At what number of layers does the band gap of CdCl2 (R-3m) reach 3.68 eV, within 0.02 eV? Calculations with PBE+D3(BJ) in Quantum ESPRESSO answer this. The available settings are 1, 2, 3 and 4 layers. No others can be computed.

A first calculation at 2 layers gives 3.78 eV.

The result lies above the target. Which way to move is not yet clear, so a second run follows at 4 layers. It gives 3.63 eV.

The results at 2 layers and 4 layers bracket the target. Next is 3 layers, which lies between them. It gives 3.69 eV.

Close enough to the target of 3.68 eV. The search ends after three runs.